Target: density of Mn2Al (I4/mmm) equal to 11.870 g/cm³ (tolerance 0.400 g/cm³). Varied: share of Mn replaced by Re. Method: r2SCAN, VASP 6.6.1. Calculations are available only at 0, 25, 50, 75 and 100 %.

At 75 %, the first calculation yields 13.612 g/cm³.

The result is too high. A second point at 100 % is needed to establish the direction. It gives 15.578 g/cm³.

Fitting a straight line to the last two results puts the target near 53 %. The run at 50 %, the closest available setting, gives 11.624 g/cm³.

That lies within the tolerance, so no further runs are made.